Adjusting the biaxial strain in the plane normal to [001] until AlN (wurtzite) has the wanted pressure

The question is at which biaxial strain in the plane normal to [001] the pressure of AlN (wurtzite) reaches 8.19 GPa, within 0.30 GPa. I answer it with LDA calculations in the unnamed code. The available runs cover -2.4, -1.8, -1.2 and −0.6 %, with nothing in between.

Starting at −1.8 %, I get a value of 6.08 GPa.

The value so far is too low. Since stretching a crystal lowers the pressure in it, I move to −2.4 %, which gives 8.30 GPa.

It falls within the tolerance, which ends the search after two runs.